### Screening of crystals that contain boron for a target band gap

To identify a crystal with a band gap of 3.77 eV (tolerance 0.20 eV) among 12 crystals that contain boron, LDA calculations were run in Quantum ESPRESSO 7.5 for one candidate at a time. Prior to these calculations, the structures were relaxed with r2SCAN.

The search was guided by the known mean atomic mass of each candidate, given in the table below.

| candidate | mean atomic mass (u) |
|---|---|
| LiGeBO4 (I-4) | 22.1 |
| B3AsP2 (Cmc2_1) | 28.2 |
| AlIn2BN4 (Pm) | 40.4 |
| Al2BSb3 (I-4m2) | 71.7 |
| LaB6 (Pm-3m) | 29.1 |
| InBO3 (R-3c) | 34.7 |
| B5Sb2P3 (R3m) | 39.0 |
| Ni3B (Pnma) | 46.7 |
| GaInBAs3 (Imm2) | 70.0 |
| Cr4BC (I422) | 38.5 |
| HfNb5B4 (P4/m) | 68.6 |
| Al3GaB2N6 (P3m1) | 21.4 |

Earlier results for crystals that contain boron had shown a tendency for those with a higher mean atomic mass to have a smaller band gap, and the search made use of this.

The initial candidate, GaInBAs3, gave a band gap of 0.00 eV. Since the value fell short of the target, the next candidate had a lower mean atomic mass. This was LaB6 (29.1 u), which gave 0.00 eV. The value was below the target. A crystal with a lower mean atomic mass, Al3GaB2N6 at 21.4 u, was calculated next and yielded 3.76 eV. With this result, the crystal that was looked for had been found.